Question: which of 8 films with (0001) faces has a work function of 4.24 eV, within 0.04 eV? The work function is calculated for one candidate at a time, with PBEsol in VASP 6.6.1. Earlier calculations give the mean nearest-neighbour distance of each candidate:

```
candidate      crystal structure                     film  mean nearest-neighbour distance (Å)
TiNiO3(0001)                 R-3                   18.1 Å                               1.8903
Ni(0001)                       –  10 Å, Ni at the surface                               2.4321
NbSi2(0001)               P6_222                    4.4 Å                               2.5423
TiNi3(0001)             P6_3/mmc                   10.3 Å                               2.4497
Ti6AlPb(0001)                  –  10 Å, Al at the surface                               2.7469
GaFe3(0001)             P6_3/mmc                    4.1 Å                               2.4139
Pt2Si3(0001)            P6_3/mmc                   12.0 Å                               2.4256
Sn2Pb3(0001)                   –  15 Å, Sn at the surface                               3.3412
```

Earlier results for films with (0001) faces show that those with a larger mean nearest-neighbour distance mostly have a smaller work function. This guides the choice. The first calculation, for GaFe3(0001), gives 4.92 eV. Since the value is too high, a crystal with a larger mean nearest-neighbour distance is chosen next. This is Ti6AlPb(0001), with 2.7469 Å, and it gives 4.33 eV. To bring the value down, Sn2Pb3(0001) is chosen (mean nearest-neighbour distance 3.3412 Å, larger). Result: 4.04 eV. Search ends without a match. From the results so far and the rule guiding the search, the wanted crystal should have a mean nearest-neighbour distance between 2.7469 Å and 3.3412 Å, but none of the untried candidates falls in that range. Closest result: Ti6AlPb(0001), with 4.33 eV. Total: three runs.